Tuning the minimum optical phonon frequency of TaMo (Cmmm) by biaxial strain in the (100) plane

We ask at which biaxial strain in the (100) plane the minimum optical phonon frequency of TaMo (Cmmm) reaches 117 cm⁻¹, within 1 cm⁻¹, and answer with EAM calculations in LAMMPS. Runs are available at 0, +0.75, +1.5 and +2.25 % and at no other setting.

The search begins at 0 %, which gives 121 cm⁻¹. The opening run at the edge of the range returns a value above the target. That leaves settings on one side only, and +1.5 % comes next, with a result of 113 cm⁻¹. The last two runs define a straight line that hits the target at about +0.75 %. We calculate at the nearest available setting, +0.75 %, which gives 117 cm⁻¹. The value is close enough to the target, so the search concludes after three runs.